Which of the films that contain arsenic has the electron affinity we need

To find which of 12 films that contain arsenic has an electron affinity within 0.02 eV of 3.50 eV, I calculated the candidates in turn with r2SCAN, using VASP. The structures themselves come from an earlier relaxation with PBE.

I already had the band gap of every candidate from previous calculations, listed below.

| candidate | crystal structure | film | band gap (eV) |
|---|---|---|---|
| GaIn5As6(010) | Cm | 13.0 Å | 0.77 |
| In5As3P2(11-20) | R3m | 4.3 Å | 1.96 |
| AlIn4As4P(11-20) | R3m | 8.6 Å | 1.35 |
| GaIn4As3P2(100) | Imm2 | 6.4 Å | 0.68 |
| GaIn2Sb2As(010) | Imm2 | 13.5 Å | 0.18 |
| Al3GaAs3P(11-20) | R3m | 10.0 Å | 1.17 |
| GaAs(110) | – | 10 Å, As at the surface | 1.13 |
| In2SbAs(11-20) | P3m1 | 9.0 Å | 1.16 |
| Al3Ga2SbAs4(11-20) | R3m | 8.2 Å | 1.24 |
| Al5As4P(11-20) | R3m | 8.0 Å | 1.52 |
| AlGaSbAs(11-20) | P3m1 | 8.4 Å | 1.28 |
| Ga3Sb2As(100) | Imm2 | 8.6 Å | 0.93 |

Among films that contain arsenic, a larger band gap has mostly gone with a smaller electron affinity in earlier results. I let that steer which candidate to try.

1. The first candidate was AlIn4As4P(11-20). Its electron affinity is 3.97 eV.
2. Too high. Next I took In5As3P2(11-20), whose band gap is larger (1.96 eV), and got 3.50 eV.

In5As3P2(11-20) meets the target with 3.50 eV. It took two runs.